**Exercise: the biaxial strain in the (010) plane that gives MgZnO2 (Pm) a chosen mean nearest-neighbour distance**

Find the biaxial strain in the (010) plane at which MgZnO2 (Pm) has a mean nearest-neighbour distance of 1.9809 Å, within 0.0010 Å. The runs use PBE in VASP 6.6.1. The search is restricted to -2, -1, 0, +1 and +2 %, since no other settings can be run.

A first run at 0 % yields 1.9914 Å. With the value too high and given that stretching a crystal usually moves its atoms apart, the search moves to -1 %. Result: 1.9856 Å. Drawing a straight line through the last two points puts the target near -1.8 %. We run the nearest setting, -2 %, and get 1.9807 Å. This matches 1.9809 Å within the tolerance, which ends the search.